**Finding the biaxial strain in its plane that gives CdSnS3 (single layer) a target mean nearest-neighbour distance**

At which biaxial strain in its plane does the mean nearest-neighbour distance of CdSnS3 (single layer) come to 2.5387 Å, within 0.0006 Å? Calculations with PET-OMAD-S in UPET answer the question. Runs exist only at the following settings: -0.75, 0, +0.75 and +1.5 %.

Starting at 0 %, the calculation gives 2.5426 Å. The value so far is too high. Since stretching a crystal usually moves its atoms apart, the search moves to -0.75 %, which gives 2.5389 Å. This value falls within the tolerance of the target, so the search ends here after two runs.